Which of 11 crystals of space group P-3m1 that contain bismuth has a volume per atom of 23.4 Å³, within 1.0 Å³? To answer this, we calculate the volume per atom with PBE in Quantum ESPRESSO 7.5, one candidate at a time. We start from the mean atomic mass, which is known for all candidates. It is listed here:

| candidate | mean atomic mass (u) |
|---|---|
| NiPdBi2 | 145.8 |
| ScAl2BiO6 | 40.4 |
| Cs4TaBiBr12 | 104.5 |
| CaMg2Bi2 | 101.3 |
| Cs4TaBiCl12 | 74.8 |
| LaAl2BiO6 | 49.8 |
| VMnBi2 | 131.0 |
| YAl2BiO6 | 44.8 |
| Bi2SbTe2S | 137.8 |
| Cs4TaBiH12 | 51.9 |
| Cs4TaBiF12 | 63.9 |

For crystals of space group P-3m1 that contain bismuth, a higher mean atomic mass has mostly gone together with a larger volume per atom in earlier results. We use this to decide which candidate to try.

For the first candidate, Cs4TaBiCl12, the volume per atom is 37.7 Å³. Too high. YAl2BiO6, with a lower mean atomic mass of 44.8 u, comes next. It yields 12.6 Å³. Joining the last two results with a straight line points to a mean atomic mass near 57.7 u. The closest remaining candidate is Cs4TaBiH12, at 51.9 u, which yields 20.2 Å³. Below the target: a higher mean atomic mass is needed, and Cs4TaBiF12, at 63.9 u, gives 24.1 Å³. That is close enough to 23.4 Å³, and the search ends with this crystal.